Which of 8 crystals that contain selenium has a minimum optical phonon frequency of 102.1 cm⁻¹, within 1.0 cm⁻¹? To find out, we calculate the minimum optical phonon frequency of one candidate after another with PBEsol+U in VASP.

The following table lists the candidates together with their known mean atomic mass.

| candidate | mean atomic mass (u) |
|---|---|
| ZnAlSbSe (R3m) | 73.3 |
| MgMnTeSe (Pmm2) | 71.5 |
| VCu3Se4 (P-43m) | 69.7 |
| Zn2TeSe (P3m1) | 84.3 |
| ZnAlPSe (R3m) | 50.6 |
| ZnAlSeN (R3m) | 46.3 |
| CuAgSe (Cmcm) | 83.5 |
| MgZnTeSe (Pmm2) | 74.1 |

Since earlier results for crystals that contain selenium show that a higher mean atomic mass mostly goes with a lower minimum optical phonon frequency, the mean atomic mass serves as a guide in this search.

We start with ZnAlPSe, which gives 76.8 cm⁻¹.

The result lies below the target. We therefore move to a lower mean atomic mass and calculate ZnAlSeN (46.3 u), which yields 102.1 cm⁻¹.

This crystal is the one sought, and the search ends with two runs in total.